## Picking out one of the crystals of three elements by its formation energy

The question is which of 13 crystals of three elements has a formation energy of -1.41 eV/atom, within 0.08 eV/atom. We calculate the formation energy with PBEsol+D3(BJ) in SIESTA, one candidate at a time. From earlier calculations, we already know the volume per atom of each candidate:

| candidate | structure | volume per atom (Å³) |
|---|---|---|
| Zn3TeS2 | P3m1 | 21.74 |
| In5As2P3 | R3m | 26.22 |
| Al5Sb2As3 | Cm | 24.95 |
| MgHgS2 | I-42d | 23.50 |
| In2Ge2O7 | C2/m | 13.04 |
| SrBi2O6 | P-31m | 16.01 |
| Ga3P2N | P3m1 | 17.00 |
| MgSnO3 | R32 | 11.38 |
| ZnSnO3 | R32 | 11.37 |
| MgIn2S4 | spinel | 22.13 |
| ZnSiO3 | R-3 | 8.87 |
| MgBeSe2 | P6_3mc | 20.79 |
| Cd4SeS3 | Cm | 25.21 |

Among crystals of three elements, a larger volume per atom has mostly gone with a higher formation energy in earlier results, so we can use the volume per atom as a guide.

Let's begin with MgSnO3. Its formation energy is -2.22 eV/atom. Too low. We go to a larger volume per atom and take Ga3P2N, whose volume per atom is 17.00 Å³. That gives -0.29 eV/atom. Using a straight line through the two latest results, we'd want a volume per atom of about 13.74 Å³. Among those left, In2Ge2O7 is nearest at 13.04 Å³, and its result is -1.73 eV/atom. We're under the target, so the next candidate should have a larger volume per atom. SrBi2O6 has 16.01 Å³, and it comes out at -1.40 eV/atom. That meets the target of -1.41 eV/atom within the tolerance, so this crystal is the answer. The search took four runs.